Goal: among 9 point defects in crystals that contain gallium, find one with a maximum gap near the Fermi level of 0.760 eV (tolerance 0.030 eV). Each candidate is calculated separately in Quantum ESPRESSO at the PBE level. Known change in volume per atom values for the candidates, from earlier calculations:

```
candidate	crystal structure	defect	change in volume (%)
Ga2AsP	P-4m2	12.5% Si, +1% biaxial strain in the (001) plane	0.3
Al3Ga2InN6	P3m1	Sn-doped, cell of 36 atoms	2.6
Al3GaP2N2	Pm	Sb-doped, cell of 32 atoms	2.4
AlGa4InN6	P3m1	P-doped, cell of 48 atoms	2.8
GaB2P3	I-4m2	S-doped, cell of 30 atoms	-0.1
Ga3InP4	P-43m	25% Si	2.0
GaInP2	P-4m2	Pb-doped, cell of 32 atoms	1.6
GaN	zinc blende	Se-doped, cell of 32 atoms	5.8
LaGaO3	R-3c	16.7% F	11.4
```

Choice of candidate uses a trend from earlier results: among point defects in crystals that contain gallium, those with a larger change in volume per atom mostly have a larger maximum gap near the Fermi level.

1. Starting with Se-doped GaN, the maximum gap near the Fermi level comes out at 1.107 eV.
2. The result is above target. Next comes P-doped AlGa4InN6, whose change in volume per atom is smaller at 2.8 %, and it gives 0.773 eV.

It meets the target of 0.760 eV. This is the crystal sought.